Searching crystals of space group I-42m for a chosen density of states near the Fermi level

Using LDA in VASP 6.6.1, we calculate the density of states near the Fermi level of 9 crystals of space group I-42m one at a time until one reaches 0.72 states/eV per atom, within 0.02 states/eV per atom. For each candidate, the table below lists the volume per atom obtained in earlier calculations.

| candidate | volume per atom (Å³) |
|---|---|
| CaRu2PbO6 | 11.406 |
| Cu2SiO4 | 10.661 |
| Co2SiO4 | 11.572 |
| BaCaRu2O6 | 11.645 |
| Cu3AsSe4 | 20.460 |
| ZnCu2PbS4 | 19.614 |
| Cu3SbSe4 | 21.587 |
| Cu3SbTe4 | 26.521 |
| SrCaRu2O6 | 11.278 |

Among crystals of space group I-42m, a larger volume per atom has mostly gone together with a lower density of states near the Fermi level in earlier results, and the search makes use of this. A first calculation on SrCaRu2O6 yields 0.84 states/eV per atom. Being above the target, this result leads us to BaCaRu2O6, which has a larger volume per atom of 11.645 Å³. The calculation returns 0.80 states/eV per atom. Since the value is too high, we move to a crystal with a larger volume per atom, namely ZnCu2PbS4 at 19.614 Å³. Its result is 0.25 states/eV per atom. After three runs, the search closes without finding the crystal it was looking for. Judging from the results and the guiding rule, that crystal should have a volume per atom somewhere between 11.645 Å³ and 19.614 Å³, yet no remaining candidate lies in this interval. The nearest value obtained was 0.80 states/eV per atom, for BaCaRu2O6.